Here we have 11 crystals of space group R3m, and we want the one whose minimum direct gap is 1.041 eV, give or take 0.040 eV. The minimum direct gap of each candidate gets calculated with PBEsol in SIESTA, one after the other. These calculations start from structures relaxed earlier with another method, namely PBE. For every candidate, we already know the mean atomic mass, listed here:

```
candidate  mean atomic mass (u)
SnC                       65.36
Zr4SeS7                   55.69
Mg4TeSe3                  57.72
GaAlN2                    31.18
HfSi6C7                   30.79
CaZnPt3O8                 62.98
Ti2AlPt2P                 90.64
CaPt3PbO8                 73.89
Zr2Co2SbP                 75.51
ScAuSeS                   88.24
Sc3GaInN5                 38.94
```

Because earlier results for crystals of space group R3m show a higher mean atomic mass mostly paired with a smaller minimum direct gap, the mean atomic mass guides which candidate to try.

The search opens with Ti2AlPt2P, with a minimum direct gap of 0.650 eV. Below the target. Next is Zr2Co2SbP, whose mean atomic mass is lower at 75.51 u, giving 1.056 eV. So the search is over, since this crystal is the one being looked for.